At which strain along [001] under uniaxial stress does the mean nearest-neighbour distance of ZrHf3O8 (Amm2) reach 2.0609 Å, within 0.0006 Å? You answer this with PBEsol calculations in VASP 6.6.1. You can run the calculation only at 0, +1, +2 and +3 %.

The search begins at +3 %, which gives 2.0488 Å. Since the first run sits at an end of the available range and falls short of the target, the search continues on the one side that is left. The next run uses +2 % and gives 2.0530 Å. A straight line through the last two runs reaches the target at about +0.1 %. The nearest available setting is 0 %, which gives 2.0610 Å. With this result the search is complete.

The table below lists every run described above, in the order in which they were made.

```
strain (%)  mean nearest-neighbour distance (Å)
3                                        2.0488
2                                        2.0530
0                                        2.0610
```